## Reaching a chosen band gap in Li2Mn3NiO8 (R-3m) by adjusting biaxial strain in the (0001) plane

We want to find the biaxial strain in the (0001) plane at which Li2Mn3NiO8 (R-3m) attains a band gap of 0.484 eV, to within 0.005 eV. This is done with a series of calculations using LDA+U in SIESTA. It should be kept in mind that the geometries come from a prior relaxation with PBE. Runs can be made at -1, -0.5, 0, +0.5 and +1 %, but not at values in between or beyond these.

We begin at 0 %, where the calculation yields 0.461 eV.

The result is too low, but a single run leaves the direction open. A second calculation at -0.5 % gives 0.485 eV.

Since this is within the tolerance, no further runs are needed, and the search ends after two runs.